## The net spin moment per atom of crystals that contain manganese: a targeted search

The question addressed here is which of 14 crystals that contain manganese has a net spin moment per atom of 2.235 μB, within 0.080 μB. The net spin moment per atom is calculated with r2SCAN in VASP, one candidate at a time. The table below gives, for each candidate, the mean nearest-neighbour distance from earlier calculations.

```
candidate              mean nearest-neighbour distance (Å)
Mn4AlInB4 (Cmmm)                                    2.0632
MnAuSi (half-Heusler)                               2.5926
Mn2Ni9Pt (Cmmm)                                     2.5101
MnAl2 (fluorite)                                    2.5785
ThMn2 (I4/mmm)                                      2.7627
MnCdO3 (I4/mcm)                                     1.9848
MnGaS2I (P2/m)                                      2.5050
MnFeNi3Pd3 (P-4m2)                                  2.5656
ScMnFeBiO6 (R3)                                     1.9932
MnAlCo2 (Pm-3m)                                     2.4602
CaMgMn3O8 (Cm)                                      1.9167
Mn3Fe3Sb2P (P-6)                                    2.3872
MnF2 (P4_2/mnm)                                     2.0902
MnCrTe2 (P4/mmm)                                    2.8976
```

Among crystals that contain manganese, a larger mean nearest-neighbour distance has mostly gone with a larger net spin moment per atom in earlier results, and the search makes use of this.

For ScMnFeBiO6, the first candidate, the calculated net spin moment per atom is 0.705 μB. This is too low, so a crystal with a larger mean nearest-neighbour distance is taken next: ThMn2, whose mean nearest-neighbour distance is 2.7627 Å. It gives 2.044 μB. A straight line through the last two results puts the target at a mean nearest-neighbour distance of about 2.8725 Å. MnCrTe2 comes nearest among those left, at 2.8976 Å. It gives 2.250 μB. This crystal is therefore the one sought, and the search ends.